## Which biaxial strain in the (001) plane yields the wanted band gap in Ba2HfTiO6 (Fm-3m)

Which biaxial strain in the (001) plane gives Ba2HfTiO6 (Fm-3m) a band gap of 4.36 eV? A deviation of up to 0.01 eV is accepted. The band gap is calculated with GLLB-SC in GPAW 26.7.0. All crystal structures had been relaxed with PBE before these calculations. Only -1.2, 0, +1.2 and +2.4 % are open to calculation.

The first setting tried is 0 %. It yields 4.62 eV.

The value is too high. One run cannot tell the direction. We try +1.2 % next and get 4.48 eV.

Assuming a straight line through the last two runs, the target falls at about +2.2 %. The nearest setting, +2.4 %, gives 4.36 eV.

The target is 4.36 eV, and this result lies within the tolerance. We stop here.